Question: at which strain along [100] under uniaxial stress does the volume per atom of VNiPt (Imm2) reach 12.534 Å³, within 0.010 Å³? Calculations with PBEsol in VASP 6.6.1 answer it. Runs are possible only at -2, -1, 0, +1 and +2 %.

At -1 %, the first result is 12.596 Å³.

With the value too high, the search turns to -2 %, because stretching a crystal usually gives it more volume. The run gives 12.539 Å³. This meets the target of 12.534 Å³ within the tolerance, and the search stops.